**Setting the band gap of GaS (single layer) by adjusting the biaxial strain in its plane**

At what biaxial strain in its plane does GaS (single layer) reach a band gap of 2.19 eV, to within 0.07 eV? Calculations with PBE in VASP answer this. Only the settings 0, +1.5, +3 and +4.5 % are available for runs.

A first calculation at +4.5 % yields 1.42 eV. With the first run at the end of the available range and its result too low, the search can only move one way. Next is +1.5 %, which gives 2.06 eV.

The result moved towards the target without reaching it, so 0 %, further along, is next. It yields 2.41 eV. The target of 2.19 eV sits between the values for the adjacent settings 0 % and +1.5 %, and neither lies within the tolerance. The search therefore stops with no setting found. The best of the two is +1.5 %, at 2.06 eV, and linear interpolation suggests the target would be reached at about +0.9 %.